The biaxial strain in the (001) plane at which the minimum direct gap of InCu7O4 (C2/m) reaches 0.566 eV, within 0.004 eV, was sought by calculations at the PBEsol level with the unnamed plane-wave code. The accessible settings are restricted to 0, +0.75, +1.5 and +2.25 %, and no runs are possible at any other value.

A first calculation was made at 0 %, yielding 0.451 eV.

A value below the target was obtained in the first run, which used a setting at one end of the range. The search is therefore continued on the one remaining side, with +1.5 %. The result is 0.557 eV.

The target was approached but not reached. The setting was therefore advanced to +2.25 %, which gave 0.567 eV.

The target of 0.566 eV is thus met within the tolerance, and the search is ended after three runs.